This section asks one question. What biaxial strain in the (001) plane gives MgCd5Te3S3 (Pm) a mean nearest-neighbour distance of 2.6190 Å, within 0.0010 Å? Runs with PBE in GPAW settle it. The available settings are 0, +1.2, +2.4 and +3.6 %. No others can be used.

First, a run at +2.4 %. It gives 2.6388 Å. The current result is too high. Because stretching a crystal usually moves its atoms apart, the search turned to +1.2 %, which gave 2.6300 Å. The last two runs suggest, on a straight line, about −0.3 %. So the next run is at 0 %, the nearest setting. It gives 2.6186 Å. This matches the target within the tolerance, so the search ends after three runs.